The question addressed here is what pressure gives Ta2O5 (C2/c) a density of 9.14 g/cm³, within 0.03 g/cm³. It is answered by a sequence of PBEsol calculations in VASP. Calculations are available only at the following settings: 0, 3, 6 and 9 GPa.

At 3 GPa, the initial calculation yields 8.95 g/cm³. So far the result is too low. It is known that pressure raises the density. The search therefore moves to 6 GPa, which yields 9.16 g/cm³.

With this result inside the tolerance, the search is complete after two runs. If the runs are interpolated, a value of precisely 9.14 g/cm³ corresponds to a setting of approximately 5.71 GPa.